The question was which of these 8 crystals of space group R3m has an effective hole mass of 0.648 mₑ, give or take 0.020 mₑ. I ran the candidates one by one with AK13 in VASP. I didn't relax the structures with the method used here. They had been relaxed with r2SCAN beforehand.

The table lists the minimum direct gap of every candidate. These values come from earlier calculations.

```
candidate    minimum direct gap (eV)
Al7Sb2As2P3                      1.6
SiC                              4.0
AlGa3InN5                        1.5
AlGa3InAs5                       1.0
AlGa3InSb5                       0.4
AlGa3InP5                        2.0
ZnAlSbTe                         2.1
Ga3B2P5                          1.2
```

The choice follows a trend seen for crystals of space group R3m: where the minimum direct gap is larger, the effective hole mass is mostly larger too.

1. I started with AlGa3InAs5, which gave 0.243 mₑ.
2. The value was too low, so the next candidate needed a larger minimum direct gap. SiC has 4.0 eV. Its result was 0.652 mₑ.

This one fits, so I stopped here.